**Adjusting the biaxial strain in the (0001) plane to reach a set band gap in Rb6CuAuO2 (P-6m2)**

To establish the biaxial strain in the (0001) plane that gives Rb6CuAuO2 (P-6m2) a band gap of 0.95 eV (tolerance 0.01 eV), a series of PBEsol calculations was performed with GPAW 26.7.0. Runs are available at 0, +1.2, +2.4 and +3.6 % and at no other settings.

The first calculation, at 0 %, gave 1.06 eV.

An extreme setting was used for the first run, and its value exceeded the target. The remaining candidates therefore all lay to one side of it. Moving to +2.4 % gave 0.98 eV.

A straight line through the last two points reaches the target at about +3.3 %. The nearest available setting is +3.6 %, which gave 0.95 eV.

With this value inside the tolerance, the search was concluded.